# Finding a crystal with a chosen minimum direct gap among crystals that contain tin

We calculate the minimum direct gap of 11 crystals that contain tin one by one with HSE03 in VASP until one reaches 3.0 eV within 0.2 eV. A relaxation with PBEsol provides the crystal structures used here.

Each candidate comes with a known mean atomic mass, collected in the table below.

| candidate | structure | mean atomic mass (u) |
|---|---|---|
| GeSnTeSe | R3m | 99 |
| Si4GeSnN8 | Pm | 30 |
| Ge2SnTe3 | Cm | 108 |
| Si2GeSnO8 | P-4m2 | 31 |
| ZrSnO4 | C2 | 46 |
| SiGeSn2O8 | Cmm2 | 39 |
| SnPb6S7 | R-3 | 113 |
| K2SnCl6 | Fm-3m | 46 |
| SnSiO4 | F-43m | 35 |
| SnC | zinc blende | 65 |
| TiSn2Pb3O9 | Pm | 70 |

For crystals that contain tin, earlier results link a higher mean atomic mass to a mostly smaller minimum direct gap, and the search relies on this link.

The search starts at SnSiO4, whose minimum direct gap is 4.5 eV.

To bring the result down, we take a crystal with a higher mean atomic mass, namely TiSn2Pb3O9 at 70 u. Its result is 3.1 eV.

The value lies within the tolerance, so this is the crystal in question and no further candidates need checking.